Among 12 crystals of space group P-3m1, we search for one whose density equals 3.2 g/cm³ to within 0.2 g/cm³. Each candidate is calculated in turn with rVV10 in the unnamed code.

The table below lists the mean atomic mass of each candidate, which is already known.

```
candidate	mean atomic mass (u)
TaWSe4	113
LiAuB2C2	42
In2Se3	93
TaWTe4	146
Ge2Sb2Te5	114
Ga2Fe2S5	46
Zr2Se3S	75
ZrSnTe4	120
GeSnS4	53
TaWS4	82
Y2O3	45
Sc2CCl2	35
```

For crystals of space group P-3m1, earlier results indicate that the density is mostly higher where the mean atomic mass is higher. This relation helps in choosing which candidate to try.

For TaWS4, the first candidate, the calculated density is 7.1 g/cm³. Being above the target, this result leads us to Sc2CCl2, which has a lower mean atomic mass of 35 u. The calculation returns 3.1 g/cm³. The search thus ends with this crystal, which matches the target of 3.2 g/cm³ within the tolerance. In total it took two runs.